## The mean nearest-neighbour distance across crystals of space group P4/mmm and the choice of a candidate

The task is to identify, among 13 crystals of space group P4/mmm, a crystal whose mean nearest-neighbour distance equals 2.6283 Å within 0.0300 Å. Calculations are performed with PET-OMat-S in UPET for one candidate at a time. For every candidate the mean atomic mass is known in advance, and it is given in the table below.

```
candidate  mean atomic mass (u)
La2CoSiO6                 46.08
CdPbS2                    95.93
Al3PtRu2                  79.69
Mn2Co5Ni                  57.90
NiHg                     129.64
Cs3RbCl4                  78.25
V6PdPt                    75.89
SmTi2AlN                  57.42
K3TaV2O9                  36.27
Al2NiRh                   53.89
TiAgPt2                  136.47
Fe2CoNi5                  58.01
La2PN                     80.70
```

For crystals of space group P4/mmm, earlier results indicate that a higher mean atomic mass mostly comes with a larger mean nearest-neighbour distance, so the next candidate is picked accordingly.

1. As the first candidate we take Mn2Co5Ni. Its mean nearest-neighbour distance comes out at 2.4755 Å.
2. Since the result lies below the target, we turn to a crystal with a higher mean atomic mass, namely V6PdPt at 75.89 u. It gives 2.6285 Å.

With this value inside the tolerance, the crystal sought has been found, and the search ends after two runs.